The band gap across crystals of space group Pm-3m that contain oxygen and the search for a target value

Goal: a band gap of 1.84 eV, within 0.10 eV, among 13 crystals of space group Pm-3m that contain oxygen. Method: PBE in GPAW, applied to one candidate after another.

Earlier calculations give the formation energy of each candidate. The table lists these values.

| candidate | formation energy (eV/atom) |
|---|---|
| Sr4S3O | -2.15 |
| Sr4SO3 | -2.37 |
| Ca3PbO | -1.55 |
| MgCd3O4 | -1.34 |
| Sr7CaTi8O24 | -3.11 |
| CeZr3O8 | -3.36 |
| CeHf3O8 | -3.35 |
| Fe3NiO4 | -0.74 |
| SiPb3O | -0.02 |
| Ba4Se3O | -1.98 |
| Ba3SiO | -1.15 |
| Ba7CaZr8O24 | -3.27 |
| ZnCd3O4 | -1.00 |

The trend holds within crystals of space group Pm-3m that contain oxygen. Earlier results link a higher formation energy to a smaller band gap in most cases. So the formation energy guides the choice.

First candidate: MgCd3O4, with a band gap of 0.00 eV.

The result is too low. Sr7CaTi8O24 has a lower formation energy, namely -3.11 eV/atom. It comes out at 1.85 eV.

The target was 1.84 eV. This crystal meets it, so the search stops here.